The question here is which pressure brings the mean nearest-neighbour distance of Ba2TiSnO6 (P4/mmm) to 2.1462 Å, within 0.0020 Å. We answer it with PBEsol calculations in ABINIT. The choice is limited to the settings that can actually be calculated, namely 0, 2.5, 5 and 10 GPa.

A first calculation at 0 GPa yields 2.1608 Å. With the current value too high, we can use a simple physical fact. Pressure usually brings the atoms closer together. Following this, the search moves to 2.5 GPa and obtains 2.1509 Å.

That step went the right way but not far enough, so the next run is at 5 GPa, further on. It gives 2.1416 Å. The target of 2.1462 Å turns out to lie in a gap between two neighbouring settings, 2.5 GPa and 5 GPa. Neither result is within the tolerance, so no setting qualifies. The closer one is 5 GPa, with 2.1416 Å, and a straight-line estimate between them places the target at about 3.8 GPa.

The following table gathers the runs from start to finish, in the order they were made.

```
pressure (GPa)	mean nearest-neighbour distance (Å)
0	2.1608
2.5	2.1509
5	2.1416
```